## The c-axis Drude plasma energy of Be (hcp) as a function of pressure

For Be (hcp), the pressure is sought at which the c-axis Drude plasma energy equals 4.78 eV to within 0.01 eV. The calculations employ PBEsol and were run in VASP 6.6.1. The available settings are limited to 0, 2.5, 5 and 10 GPa, and calculations at intermediate values are not possible.

The initial run was made at 0 GPa and produced 4.76 eV. The starting setting was the most extreme one available. Its value fell short of the target. Settings on the far side do not exist, so the search moved the other way. With 2.5 GPa, the value is 4.78 eV. The result is within the tolerance, so no further runs are required.